### Selecting a crystal by electronic permittivity from among crystals of three elements

Among 10 crystals of three elements, we look for one whose electronic permittivity lies within 0.070 of 3.834. The calculations use VASP at the SOGGA level, one candidate at a time. Each candidate's band gap has already been calculated. The values are summarised in the table below.

```
candidate	structure	band gap (eV)
Y3AlO6	R3	4.5
RbTaO3	cubic perovskite	2.0
HfSi3O8	Immm	3.5
SrTiO3	R-3	3.7
BaTiO3	R-3	3.5
YAl3O6	R3	4.9
TaAgO3	cubic perovskite	1.6
MgTiO3	R-3	3.6
Mg3BeSe4	P-43m	2.6
LiTaO3	cubic perovskite	2.3
```

The choice of candidate is guided by earlier results for crystals of three elements: in these, the band gap and electronic permittivity mostly move in opposite directions, so a larger band gap points to a lower electronic permittivity. We begin with Mg3BeSe4, which gives 5.212. Since the value is too high, Y3AlO6 is tried next because of its larger band gap of 4.5 eV. Its result is 4.247. As the value exceeds the target, a crystal with a larger band gap is chosen next. This is YAl3O6, at 4.9 eV, and the result is 3.790. That matches the target within the tolerance, and the search stops.